Among 12 crystals that contain sodium, I searched for one whose volume per atom equals 11.30 Å³ to within 0.60 Å³, using MACE-MPA-0 calculations in MACE 0.3.16, one candidate at a time. For all candidates, the mean atomic mass is known beforehand. The values are listed below.

| candidate | mean atomic mass (u) |
|---|---|
| Na3Li5O4 (P-43m) | 13.97 |
| NaSrGa6 (P4/mmm) | 66.12 |
| NaLaZr2O6 (Cmmm) | 44.03 |
| KNa2Nb3O9 (P3m1) | 33.85 |
| Na6Te5O (P31m) | 65.99 |
| NaBO2 (Amm2) | 16.45 |
| NaIn (C2/m) | 68.91 |
| Na4Br3Cl (Pm-3m) | 45.89 |
| NaVSe2 (R-3m) | 57.97 |
| NaZr2InO6 (P4/mmm) | 41.63 |
| Na2Au (I4/mcm) | 80.98 |
| Na3AgO2 (R-3c) | 34.81 |

I picked the next candidate using a trend seen in earlier results for crystals that contain sodium, where those with a higher mean atomic mass mostly also have a larger volume per atom.

1. For the first candidate, NaLaZr2O6, the calculation gives 13.94 Å³.
2. To bring the result down, I turned to Na3AgO2, which has a lower mean atomic mass of 34.81 u. Its result is 16.34 Å³.
3. This does not follow the rule of thumb: Na3AgO2 lies further from the target. The mean atomic mass alone therefore does not decide the result, and I continued. Since the result exceeds the target, the next candidate has a lower mean atomic mass. I took NaBO2 (16.45 u) and obtained 11.53 Å³.

With this result, the crystal meets the target value 11.30 Å³, and no further candidates were needed.